**Selecting from crystals that contain cadmium for a required formation energy**

Among 11 crystals that contain cadmium, we search for one whose formation energy is -2.2289 eV/atom within 0.0700 eV/atom. The candidates are calculated one by one with PBE+D3(BJ), using SIESTA.

The table below gives the mean nearest-neighbour distance for each candidate, taken from earlier calculations.

```
candidate    structure  mean nearest-neighbour distance (Å)
Cs2CdF4         I4/mmm                                 2.45
Mg4CdS5            R3m                                 2.46
MgZnCd2Se4          P1                                 2.55
Na2Cd3Te4        P-43m                                 2.89
CdHg5S6             Pm                                 2.56
CdS           wurtzite                                 2.54
MgZn6CdO8           Cm                                 2.00
CaZn6CdS8        P-42m                                 2.39
MgZnCdHgTe4        I-4                                 2.72
MgZnCd2Te4         I-4                                 2.72
Cd4SeS3           P3m1                                 2.54
```

Among crystals that contain cadmium, a larger mean nearest-neighbour distance mostly goes with a higher formation energy, according to earlier results. This guided which candidate to try next.

For Cs2CdF4, the first candidate, the calculated formation energy is -2.7632 eV/atom. The last result falls short, so we go to CdHg5S6, where the mean nearest-neighbour distance is larger (2.56 Å). The calculation gives -0.4200 eV/atom. The next candidate is chosen with a straight line through the last two results, which meets the target at a mean nearest-neighbour distance of about 2.48 Å. This is closest to Mg4CdS5 (2.46 Å), which gives -1.3488 eV/atom. It is worth recording how this search ended. The runs completed so far, read alongside the search rule, indicate that the crystal we are looking for should have a mean nearest-neighbour distance between 2.45 Å and 2.46 Å. None of the remaining candidates lies in that window, so the search closes without a result. Of the crystals computed, Cs2CdF4 came closest, with -2.7632 eV/atom.